## Finding the strain along [001] under uniaxial stress that gives Sn (I4_1/amd) a target density

The question here is at which strain along [001] under uniaxial stress the density of Sn (I4_1/amd) reaches 7.17 g/cm³, within 0.01 g/cm³, and we answer it with r2SCAN calculations in VASP. The calculations can only be carried out at -1.2, 0, +1.2 and +2.4 %, so the answer has to come from among these settings.

Starting from 0 %, the result is 7.14 g/cm³.

Our current value is too low. Physics points the way here: stretching a crystal usually lowers its density. Following that, we moved to -1.2 % and obtained 7.17 g/cm³. This meets the tolerance, and the search is finished.